Which strain along [100] under uniaxial stress brings the volume per atom of ZrHfTi2Si4Ge4 (C2) to 16.431 Å³, within 0.010 Å³? CHGNet 0.3.0 calculations in the chgnet package are made at several settings to find out. Runs are available only at -2.4, -1.2, 0, +1.2 and +2.4 %.

At 0 %, the first result is 16.500 Å³. So far the value was too high. The next setting, −1.2 %, lies on the side indicated by the fact that stretching a crystal usually gives it more volume. Its result was 16.433 Å³. The target of 16.431 Å³ is met within the tolerance, and the search is complete.